We want the pressure that brings the density of K2SrH2Br2 (P4/mmm) to 3.001 g/cm³, with a tolerance of 0.040 g/cm³. To find it, we run calculations with PBE+D3(BJ) in VASP 6.6.1 at several settings. The available settings are limited to 0, 2, 4 and 8 GPa.

We start at 0 GPa. The result is 2.476 g/cm³.
So far the result is too low. Here it helps that pressure raises the density. Following that, we move to 2 GPa, which gives 2.807 g/cm³.
A linear estimate from the last two runs puts the target at roughly 3.2 GPa. The nearest setting we can use is 4 GPa, which gives 3.020 g/cm³.
That is within the tolerance of the target, so no further runs are needed.